### Screening crystals of space group R3m for a target effective hole mass

Target: an effective hole mass of 0.31 mₑ within 0.03 mₑ, among 13 crystals of space group R3m. Each candidate is calculated in turn with PBEsol in the unnamed plane-wave code. Earlier calculations give the following values of minimum direct gap for the candidates:

| candidate | minimum direct gap (eV) |
|---|---|
| Zn4TeSe3 | 0.458 |
| Sc2Al2InN5 | 1.643 |
| Ga3B2P5 | 0.634 |
| Mg2Zn3O5 | 1.216 |
| ZrSnO3 | 2.683 |
| Cd2SeS | 0.634 |
| Al2CS | 1.683 |
| CaPCN | 1.742 |
| Ga7As5P2 | 0.710 |
| ScZnInO4 | 1.826 |
| Al4CdAs4Se | 1.444 |
| Be3CdSeS3 | 0.975 |
| Mg4CdSe2S3 | 2.055 |

Among crystals of space group R3m, those with a larger minimum direct gap have mostly had a larger effective hole mass in earlier results, and the choice of candidates follows this. The first candidate is Ga7As5P2, with an effective hole mass of 0.11 mₑ. To bring the value up, Mg2Zn3O5 with a larger minimum direct gap (1.216 eV) is calculated next: 0.74 mₑ. A straight line through the last two points calls for a minimum direct gap of about 0.871 eV. Be3CdSeS3, whose minimum direct gap is 0.975 eV, comes nearest and gives 0.46 mₑ. Minimum direct gap of the wanted crystal, as inferred from the results and the search rule: between 0.710 eV and 0.975 eV. No untried candidate lies in this range, so the search stops here. The closest value, 0.46 mₑ, belongs to Be3CdSeS3.